### Search over biaxial strain in the (010) plane for a target density of HfTa2Si6 (C222)

The biaxial strain in the (010) plane is sought at which the density of HfTa2Si6 (C222) comes to 8.32 g/cm³, to within 0.02 g/cm³. Runs use PBE with CP2K. The answer is limited to the computed settings, which are 0, +0.8, +1.6 and +2.4 %.

Starting at 0 %, the run gives 8.65 g/cm³. The value so far is too high. Since stretching a crystal usually lowers its density, the next run uses +1.6 %, which gives 8.43 g/cm³. By linear estimate from the last two runs, the target lies near +2.40 %. The run at +2.4 %, the closest setting available, gives 8.32 g/cm³. With this run the target of 8.32 g/cm³ is reached within the tolerance, after three runs in all.

All runs described above are listed below in the order in which they were made.

```
strain (%)  density (g/cm³)
0                      8.65
1.6                    8.43
2.4                    8.32
```